To find a crystal with a longitudinal speed of sound of 8.466 km/s (tolerance 0.090 km/s) among 8 crystals of four elements, we calculated candidates individually with SevenNet-l3i5+D3(BJ) in SevenNet 0.13.0.

As a starting point, the following table gives the mean nearest-neighbour distance of each candidate from earlier calculations.

```
candidate    structure  mean nearest-neighbour distance (Å)
Zn2AlAgO4        I-42m                                1.901
Ca2HfSnO6       P2_1/c                                2.127
Al2GaB3N6           Cm                                1.611
AlInCu2O4        P-3m1                                1.901
Li2YBiS4          C2/m                                2.679
TiSnPb2O6       P4/mmm                                2.143
AlInCu2O4         Imm2                                1.897
ZnCd3Te2Se2       P3m1                                2.656
```

Among crystals of four elements, a larger mean nearest-neighbour distance has mostly gone with a lower longitudinal speed of sound in earlier results. The search was guided by this relation.

We began with Ca2HfSnO6, whose longitudinal speed of sound comes out as 6.643 km/s.

With the value below the target, we turned to Al2GaB3N6, whose mean nearest-neighbour distance is smaller at 1.611 Å, giving 8.504 km/s.

The search among crystals stopped here, with the sought crystal identified after two runs.